### The share of Zn replaced by Be at which ZnSe (zinc blende) attains a given electronic permittivity

The question is at which share of Zn replaced by Be the electronic permittivity of ZnSe (zinc blende) reaches 5.86, within 0.04. Calculations with r2SCAN+D3(BJ) in the unnamed code provide the answer. Calculations are available only at 0, 25, 50, 75 and 100 %, so the search is confined to these settings.

The search begins at 25 %, where the value is 6.17. Since the value exceeds the target and one run gives no indication of direction, the next calculation is placed at 75 %, yielding 5.79. Since the target falls between the values obtained at 25 % and 75 %, the setting 50 % is tried next, yielding 5.97. No available setting meets the target of 5.86 within the tolerance. It falls between the results of the adjacent settings 50 % and 75 %, of which 75 % comes closest with 5.79. Linear interpolation between them places the target at roughly 65 %.